For MgZr2O5 (Cmcm), the aim is a density of 4.21 g/cm³, within 0.01 g/cm³, by adjusting the biaxial strain in the (001) plane. Each run is calculated with rigid-ion Morse in LAMMPS. No settings other than -1.5, -0.75, 0, +0.75 and +1.5 % were accessible to the calculations.

A first calculation at 0 % gives 4.31 g/cm³. The value so far is too high. Since stretching a crystal usually lowers its density, the next setting is +0.75 %, which gives 4.26 g/cm³. Drawn through the last two runs, a straight line meets the target at about +1.50 %. The next run is at +1.5 %, the nearest setting, and gives 4.21 g/cm³. With this value inside the tolerance, no further runs are needed.